**Finding the biaxial strain in the (001) plane at which MoGe2 (I4/mmm) has a desired minimum optical phonon frequency**

The aim was to find the biaxial strain in the (001) plane at which MoGe2 (I4/mmm) attained a minimum optical phonon frequency of 174.60 cm⁻¹ within 0.80 cm⁻¹. Calculations were performed with PET-MAD-S 1.6 in UPET 0.3.1. Only the settings -1, -0.5, 0, +0.5 and +1 % were available for the calculations.

The first run, at 0 %, gave 182.14 cm⁻¹.

The value so far was too high, so a second calculation was performed at -0.5 % to determine the direction. This gave 185.88 cm⁻¹.

Drawing a straight line through the last two points gave an estimate of about +1.01 %. The nearest available setting was +1 %, which gave 174.46 cm⁻¹.

The target of 174.60 cm⁻¹ was thus met within the tolerance, and no further runs were made.